### CaZn2SbN (Pmmm): adjusting the pressure to match a given density

In this exercise we ask at which pressure the density of CaZn2SbN (Pmmm) reaches 5.961 g/cm³, within 0.020 g/cm³. We answer it with PBEsol calculations in GPAW. The available settings are limited to 0, 1.5, 3 and 4.5 GPa.

Our first try is at 0 GPa, and it comes out at 5.854 g/cm³. With the result too low, we use a piece of physics: pressure raises the density. That puts the next setting at 3 GPa, and the calculation gives 6.067 g/cm³. Drawing a straight line through the last two points, we expect the target near 1.5 GPa. We run the closest setting, 1.5 GPa, and get 5.964 g/cm³. The result falls within the tolerance, so the search is finished after three runs.